Here we have 8 crystals that contain nitrogen, and we want the one whose electronic permittivity is 4.9, within 0.1. We'll compute electronic permittivity candidate by candidate with PBEsol+D3(BJ) in VASP 6.6.1. The atomic positions and cells were relaxed with PBE first. The table below collects the band gap of the candidates, as found in earlier calculations.

| candidate | structure | band gap (eV) |
|---|---|---|
| AlBN2 | P-4m2 | 2.91 |
| Al3BN4 | P-43m | 3.23 |
| GaAlN2 | P3m1 | 2.39 |
| AlB3N4 | P-43m | 3.43 |
| BN | zinc blende | 4.27 |
| Si3N4 | Fd-3m | 3.21 |
| AlN | zinc blende | 3.18 |
| Si3N4 | P6_3/m | 4.11 |

In crystals that contain nitrogen, the trend from earlier results is that the electronic permittivity is mostly lower where the band gap is larger. We'll let that guide the choice.

1. The first candidate is AlN, which gives 4.7.
2. This is too low. A crystal with a smaller band gap is next. This is AlBN2, with a band gap of 2.91 eV. It gives 4.9.

So the search stops here: this crystal is the one, found after two runs.